Aim: find among 9 crystals of space group P4/mmm one whose elastic constant C44 is 16.79 GPa, within 2.00 GPa. Candidates are run one by one with MACE-MPA-0 in MACE.

The volume per atom of each candidate is known from earlier calculations:

| candidate | volume per atom (Å³) |
|---|---|
| Al2PtIr | 14.2 |
| Ba4CaSn5O15 | 14.4 |
| SrPbO2 | 18.0 |
| ZrVN2 | 10.8 |
| CsLiNb2O6 | 13.6 |
| LaGa5Co | 18.9 |
| Sc2PCl3 | 23.3 |
| BaHfGa2O6 | 11.7 |
| InSb2BrO4 | 16.0 |

Earlier results for crystals of space group P4/mmm show that those with a larger volume per atom mostly have a lower elastic constant C44, which guides the choice here.

We begin with BaHfGa2O6. Its elastic constant C44 is calculated as 71.33 GPa. Since that is too high, LaGa5Co is run next for its larger volume per atom (18.9 Å³). It gives 48.87 GPa. Too high. Moving to a larger volume per atom, we try Sc2PCl3 (23.3 Å³), which gives 17.00 GPa. Sc2PCl3 meets the target with 17.00 GPa, after three runs in all.